I tried to determine the pressure at which ZnCd2SeS2 (P3m1) reaches a mean nearest-neighbour distance of 2.4483 Å, allowing a deviation of 0.0040 Å. All runs were done with r2SCAN in VASP. Only 0, 1.5, 3, 4.5 and 6 GPa could be used as settings in my runs.

My first run, at 0 GPa, gave 2.4852 Å. The value so far was too high. Since pressure usually brings the atoms closer together, I moved to 1.5 GPa, which gave 2.4656 Å. I drew a straight line through my last two results, which crosses the target near 2.8 GPa. The nearest setting available was 3 GPa, giving 2.4470 Å. That is close enough to the target of 2.4483 Å, and the search ended after three runs.